The question is which thickness of a film with (110) faces brings the surface energy of RuGe (CsCl type) to 1.324 J/m², within 0.003 J/m². Each run uses PET-OMAD-S in UPET. Only the settings 4.2, 8.5, 12.7 and 17 Å are available for runs.

The search starts at 4.2 Å and gets 1.483 J/m². The first run used the extreme setting and gave a value that is too high, so only settings on one side remain. The next is 12.7 Å, which gives 1.333 J/m². The step helped but fell short. A run further on, at 17 Å, yields 1.325 J/m². That meets the target of 1.324 J/m² within tolerance. The search stops here, after three runs.